We want to find the biaxial strain in its plane at which CrGeTe3 (single layer) has an ionisation energy of 5.270 eV, to within 0.020 eV, using PBEsol calculations in VASP. Calculations are available only at the following settings: 0, +0.8, +1.6 and +3.2 %.

We begin at 0 % and obtain 4.871 eV. The opening run was placed at the edge of the range of settings. Its result fell short of the target, which leaves only the settings on one side to explore. Moving to +0.8 % gives 4.980 eV.

Drawing a straight line through the two most recent results, the target lies at roughly +2.93 %. At the nearest setting, +3.2 %, the result is 5.273 eV. This is close enough to 5.270 eV to end the search, which took three runs in total.